The question is at which biaxial strain in the (010) plane the minimum direct gap of Ga2O3 (C2/m) reaches 4.94 eV, within 0.01 eV. We answer it with PBE0@PBE calculations in GPAW. One thing to keep in mind: the structures were relaxed beforehand with a different method, PBEsol. Runs exist for -3, -2, -1 and 0 %. Those are the only settings we can pick from.

We start at 0 % and get 4.75 eV.

So the opening run was at the edge of the range, and it gave too low a value. There is no room to go further out, which means every remaining candidate is on one side. We take -2 % next and get 4.90 eV.

Using a straight line through the two latest runs, we'd expect the target at about -2.5 %. We run the nearest setting, -3 %, and get 4.94 eV.

So the result falls within the tolerance, and the search is finished after three runs.